Looking through crystals with the rock-salt structure for a given density

I looked for a crystal among 12 crystals with the rock-salt structure whose density is 11.2 g/cm³, allowing 0.2 g/cm³ either way, using PBE in the unnamed plane-wave code on one candidate at a time.

I already have the mean atomic mass for all candidates, as follows.

```
candidate,mean atomic mass (u)
FeSi,42.0
TaC,96.5
NiSi,43.4
HgS,116.3
ZnS,48.7
ZnO,40.7
CoBi,134.0
YCu,76.2
FeMo,75.9
SnAs,96.8
PbS,119.6
TiTa,114.4
```

Earlier results for crystals with the rock-salt structure show that those with a higher mean atomic mass mostly have a higher density. I use this to guide the choice.

1. For FeSi, the first candidate, I get 5.3 g/cm³.
2. Too low, so I move to a higher mean atomic mass and pick TiTa (114.4 u). The result is 9.8 g/cm³.
3. The value falls short, so the next candidate is PbS, with the higher mean atomic mass of 119.6 u. I get 7.3 g/cm³.
4. PbS did not behave as the rule of thumb predicts and moved the value away from the target. I conclude that the mean atomic mass is not everything and continue. To bring the value up I go to a higher mean atomic mass: CoBi at 134.0 u gives 11.3 g/cm³.

This crystal meets the target within the tolerance, and I stopped after four runs.